My goal was a volume per atom of 11.71 Å³ for MgZnW2O8 (P2), within 0.03 Å³, by adjusting the biaxial strain in the (001) plane. I did the calculations in MACE at the MACE-MPA-0 level. The settings available to me are -2, -1, 0, +1 and +2 %, and nothing in between.

I began with 0 %, which gave 11.56 Å³.

The last result was too low, and since stretching a crystal usually gives it more volume, +2 % was the sensible next setting. That run gave 11.86 Å³.

A linear estimate from the two latest runs gives about +1.0 %. The nearest available setting is +1 %, and there the result was 11.71 Å³.

This is close enough to 11.71 Å³, and the search ended with that run.